For GaIn3Te3Se (Immm), the share of In replaced by Al that gives a volume per atom of 24.34 Å³ within 0.20 Å³ is determined with PBEsol, using GPAW. The available settings are limited to 0, 33.3, 66.7 and 100 %.

The first run, at 0 %, gives 26.83 Å³. The first run was made at one end of the available settings, and its value was too high. Only settings on one side remain, so 33.3 % was run next. It gave 25.83 Å³.

The last step went the right way but not far enough, so 66.7 %, further on, is run next. It gives 24.47 Å³. This lies within the tolerance of the target, and the search is stopped here.